The goal is a band gap of 0.963 eV, within 0.100 eV, among 13 crystals that contain bismuth. We calculate candidates one by one with HSE06@PBE in GPAW. All structures come from a prior relaxation with PBE+D3(BJ).

We start from the mean atomic mass, already known for all candidates:

| candidate | structure | mean atomic mass (u) |
|---|---|---|
| Bi4Sb2Te9 | C2/m | 149 |
| BiIO | P4/nmm | 117 |
| InBiSe3 | C2/m | 112 |
| BiSb3TeSe2S3 | Cm | 96 |
| LiBiCl4 | C2/m | 60 |
| LiBiI4 | C2/m | 121 |
| Bi3SbTe3S3 | Cm | 123 |
| Bi4Sb4Te6Se5S | Pm | 126 |
| Bi2Sb2Te2SeS3 | Cm | 109 |
| NbBiC2 | R3m | 81 |
| Si3Bi2O9 | P6_3/m | 46 |
| BiCl3 | P-31m | 79 |
| BiSbS3 | Pnma | 85 |

For crystals that contain bismuth, earlier results link a higher mean atomic mass to a smaller band gap in most cases, and we pick candidates accordingly.

The first candidate is BiIO, and its band gap comes out as 2.338 eV.

Too high, so we pick Bi4Sb2Te9, with a higher mean atomic mass of 149 u, and get 0.379 eV.

The result is too low. Next comes Bi4Sb4Te6Se5S, whose mean atomic mass is lower at 126 u, and it yields 0.363 eV.

The result for Bi4Sb4Te6Se5S runs against the rule of thumb, so other factors besides the mean atomic mass play a part. Since the value is too low, we try LiBiI4, which has a lower mean atomic mass (121 u). It gives 2.703 eV.

We need a lower result, so we take Bi3SbTe3S3, with a higher mean atomic mass of 123 u. The calculation gives 0.972 eV.

This crystal matches the target of 0.963 eV, and the search ends.